The task is to find the biaxial strain in its plane at which ZrTiSn2S8 (single layer) has an effective electron mass of 1.243 mₑ, within 0.020 mₑ. The calculations are carried out with PBE in CP2K 2026.2. Calculations are possible at 0, +0.75, +1.5 and +3 %, but not at any setting in between.

The first run, at 0 %, gives 0.939 mₑ. At the extreme setting the value is too low. With no setting further out to try, the search has to continue on the opposite side, and +1.5 % is the next candidate. Its result is 1.055 mₑ. We are getting closer but have not yet reached the target. A run further on, at +3 %, gives 1.243 mₑ. As this falls within the tolerance, we stop the search, having made three runs in total.

Below is a summary of all the runs, kept in the order in which they were made.

| strain (%) | electron mass (mₑ) |
|---|---|
| 0 | 0.939 |
| 1.5 | 1.055 |
| 3 | 1.243 |